Matching a target maximum zone-centre phonon frequency without LO shift among crystals that contain hafnium

Candidates from a set of 11 crystals that contain hafnium are calculated one at a time with PET-MAD-S 1.6 in UPET 0.3.1, until one shows a maximum zone-centre phonon frequency without LO shift of 258.59 cm⁻¹ within 20.00 cm⁻¹.

The following table gives the bulk modulus of each candidate as obtained in earlier calculations.

```
candidate   structure  bulk modulus (GPa)
ZrHfSi2        P2_1/m               134.7
Hf3TaC4         Pm-3m               235.8
ZrHfTa2Si2       Fmm2               150.4
Hf5TiC6          C2/m               221.3
Hf2VN3          P-3m1               248.0
CaHfZnIr        F-43m               105.3
ZrHfN2         P4/nmm               216.4
Sr2HfSe4       I4/mmm                53.4
HfTa3C2          C2/m               215.5
HfSiC2             Pm               174.9
HfMo3N4         P-6m2               267.8
```

For crystals that contain hafnium, earlier results link a higher bulk modulus to a higher maximum zone-centre phonon frequency without LO shift in most cases, which directs the search.

For Hf3TaC4, the first candidate, we obtain a maximum zone-centre phonon frequency without LO shift of 576.67 cm⁻¹. Being above the target, this points to a crystal with a lower bulk modulus, and ZrHfSi2, at 134.7 GPa, yields 402.92 cm⁻¹. To bring the value down, we select CaHfZnIr, whose bulk modulus of 105.3 GPa is lower, and obtain 256.47 cm⁻¹. This crystal is the one sought, and the search ends.